Search among crystals that contain sulfur by longitudinal speed of sound

This section searches 12 crystals that contain sulfur for one with a longitudinal speed of sound of 4.839 km/s, within 0.070 km/s, calculating one candidate at a time with PET-OMat-S in UPET 0.3.1.

For each candidate, earlier calculations provide the volume per atom:

| candidate | volume per atom (Å³) |
|---|---|
| LiCrSeS (Cm) | 17.18 |
| Ta2SeSN2 (P4mm) | 13.55 |
| Hg5Te2S3 (I-4m2) | 30.71 |
| Zn6Se5S (P3m1) | 23.06 |
| TlFeAg2S4 (I-4) | 23.62 |
| Li6Sb2SeS5 (P1) | 21.22 |
| Ge6Te2Se3S (C2/m) | 24.05 |
| Zn3Ga3SbAs2S3 (Cm) | 23.16 |
| Hg2SeS (I-42d) | 28.85 |
| ZnIn2S4 (P-42m) | 24.75 |
| MgCdSnS3 (P3m1) | 21.30 |
| PdSnTe2S2 (P2/m) | 25.39 |

Guiding the choice is a trend seen in earlier results for crystals that contain sulfur: a larger volume per atom mostly goes with a lower longitudinal speed of sound.

First comes TlFeAg2S4, whose longitudinal speed of sound comes out as 3.640 km/s. With the value below the target, LiCrSeS is tried next for its smaller volume per atom of 17.18 Å³. The result is 4.792 km/s. Since the result falls within the tolerance of the target, this crystal is the answer and the search ends.